To see where the band gap of TaNbO5 (Pm) comes to 1.466 eV within 0.030 eV, I varied the biaxial strain in the (001) plane and calculated each case with PBEsol in VASP 6.6.1. Runs are possible only at -2, -1, 0, +1 and +2 %.

I began with 0 %, which gave 1.765 eV. The value was above the target. Since a single run doesn't show the direction, I made a second one at +2 %, which gave 1.467 eV. Close enough to the target, so I stopped here.